The task is to find which of 12 crystals that contain indium has a band gap of 1.419 eV, within 0.100 eV. The band gap is calculated one candidate at a time with HSEsol in VASP. Before these calculations, the structures were relaxed with PBEsol, which is a different method from the one used for the values here. What we did know from the start is the mean atomic mass of each crystal:

| candidate | structure | mean atomic mass (u) |
|---|---|---|
| Ga6In6SbAs2P9 | Pm | 69.1 |
| AlInP2 | R3m | 50.9 |
| GaIn2N3 | Immm | 56.9 |
| AlGa3InAs5 | C2 | 72.6 |
| InAs | Cmcm | 94.9 |
| AlIn3Sb4 | P-43m | 107.3 |
| NbInO4 | Cmmm | 45.3 |
| GaIn3N4 | P-4m2 | 58.8 |
| GaInSbN | Pm | 80.1 |
| Zn2GaIn3O8 | R-3m | 48.1 |
| In3AsPN | P3m1 | 77.4 |
| Y2ScInO6 | R3 | 43.4 |

For crystals that contain indium, earlier results suggest a trend: the mean atomic mass and the band gap tend to move in opposite directions, so those with a higher mean atomic mass mostly have a smaller band gap. This guides which one to pick.

The search begins with AlInP2. Its band gap is 1.995 eV. This is more than the target, which points toward a higher mean atomic mass. GaIn3N4, with 58.8 u, gives 0.858 eV. A straight line through the last two results puts the target at a mean atomic mass of about 54.9 u. Of the crystals left, GaIn2N3 comes nearest (56.9 u), and it gives 1.375 eV. With 1.375 eV, GaIn2N3 is close enough to 1.419 eV. That makes three runs altogether.